Screening crystals that contain molybdenum for a target formation energy

The search covers 17 crystals that contain molybdenum and looks for a formation energy of 0.328 eV/atom within 0.080 eV/atom. Each candidate is calculated in turn with PBE in CP2K.

Earlier calculations give the mean nearest-neighbour distance of each candidate:

```json
[
  {"candidate": "Ti2V2WMo", "structure": "C2/m", "mean nearest-neighbour distance (Å)": 2.6992},
  {"candidate": "HfNb2MoN4", "structure": "Pmm2", "mean nearest-neighbour distance (Å)": 2.2044},
  {"candidate": "Ti3Mo2N5", "structure": "Immm", "mean nearest-neighbour distance (Å)": 2.1051},
  {"candidate": "NbMoCN", "structure": "Pmm2", "mean nearest-neighbour distance (Å)": 2.2094},
  {"candidate": "Ti2WMoSe2S2", "structure": "P3m1", "mean nearest-neighbour distance (Å)": 2.4841},
  {"candidate": "Cr2MoO9", "structure": "Cmmm", "mean nearest-neighbour distance (Å)": 1.8250},
  {"candidate": "NbCo3Ru3Mo", "structure": "Pm", "mean nearest-neighbour distance (Å)": 2.5909},
  {"candidate": "Ta2CdMo", "structure": "Heusler", "mean nearest-neighbour distance (Å)": 2.8567},
  {"candidate": "NbNiMo2", "structure": "Heusler", "mean nearest-neighbour distance (Å)": 2.7031},
  {"candidate": "ZrMoS2", "structure": "Pmm2", "mean nearest-neighbour distance (Å)": 2.5485},
  {"candidate": "Zr3MoN2", "structure": "Imm2", "mean nearest-neighbour distance (Å)": 2.1611},
  {"candidate": "Re2MoO9", "structure": "Cmmm", "mean nearest-neighbour distance (Å)": 1.8764},
  {"candidate": "MoPbO4", "structure": "I4_1/a", "mean nearest-neighbour distance (Å)": 1.9424},
  {"candidate": "Ti2RuMo", "structure": "P2/m", "mean nearest-neighbour distance (Å)": 2.6130},
  {"candidate": "TaMo", "structure": "R-3m", "mean nearest-neighbour distance (Å)": 2.7578},
  {"candidate": "HfTiMo2Si4", "structure": "Pm", "mean nearest-neighbour distance (Å)": 2.5504},
  {"candidate": "Ti4TaNbAl9Mo", "structure": "Pmmm", "mean nearest-neighbour distance (Å)": 2.7981}
]
```

The choice is guided by earlier results for crystals that contain molybdenum: a larger mean nearest-neighbour distance there mostly comes with a higher formation energy.

Run 1: HfNb2MoN4, giving −1.176 eV/atom. To raise the result, Ta2CdMo is tried, with a larger mean nearest-neighbour distance of 2.8567 Å. It gives 0.298 eV/atom. This crystal is the match, found after two runs.